Which of 11 crystals of space group I4/mmm that contain silver has a c-axis phonon-limited resistivity at 300 K of 9.4 μΩ cm, within 1.0 μΩ cm? The c-axis phonon-limited resistivity at 300 K is calculated with PBEsol in the unnamed code, one candidate at a time. Earlier calculations give the following values of Fermi velocity for the candidates:

<table>
<tr><th>candidate</th><th>mean Fermi velocity (×10⁵ m/s)</th></tr>
<tr><td>AgPt3</td><td>2.9</td></tr>
<tr><td>Cu3Ag</td><td>10.9</td></tr>
<tr><td>AgRu3</td><td>3.7</td></tr>
<tr><td>AgPt2</td><td>3.3</td></tr>
<tr><td>ScAg2</td><td>5.2</td></tr>
<tr><td>InAg3</td><td>12.7</td></tr>
<tr><td>Ta2AgRu</td><td>5.0</td></tr>
<tr><td>NiCu2Ag</td><td>5.7</td></tr>
<tr><td>CuAg2</td><td>10.6</td></tr>
<tr><td>Ag3Pt</td><td>9.0</td></tr>
<tr><td>Ag3Sn</td><td>9.3</td></tr>
</table>

Among crystals of space group I4/mmm that contain silver, those with a higher Fermi velocity have mostly had a lower c-axis phonon-limited resistivity at 300 K in earlier results, and the choice of candidates follows this.

Ag3Pt comes first and gives 2.4 μΩ cm.

Too low. Next is NiCu2Ag, whose Fermi velocity is lower at 5.7 ×10⁵ m/s, giving 2.2 μΩ cm.

With NiCu2Ag, the result moves away from the target despite its Fermi velocity. The search proceeds. Since the value is too low, the search moves to a lower Fermi velocity: AgRu3 (3.7 ×10⁵ m/s), giving 55.6 μΩ cm.

By a straight line through the last two results, the target lies at a Fermi velocity of about 5.4 ×10⁵ m/s. ScAg2 (5.2 ×10⁵ m/s) is nearest and yields 9.6 μΩ cm.

The result is within the tolerance, and this crystal is the one sought.